Adjusting strain along [100] under uniaxial stress to reach a target volume per atom for TaWMoP3 (Amm2)

The aim is to find the strain along [100] under uniaxial stress at which the volume per atom of TaWMoP3 (Amm2) reaches 14.57 Å³, within 0.01 Å³. This is determined with PBEsol calculations in the unnamed code. Runs are available at -1.2, 0, +1.2 and +2.4 % and at no intermediate or further settings.

The first run, at 0 %, gives 14.61 Å³. It is known that stretching a crystal usually gives it more volume. With the current value too high, this points to -1.2 % as the next setting. The run gave 14.57 Å³. This is sufficiently close to the target of 14.57 Å³, so the search ends after two runs.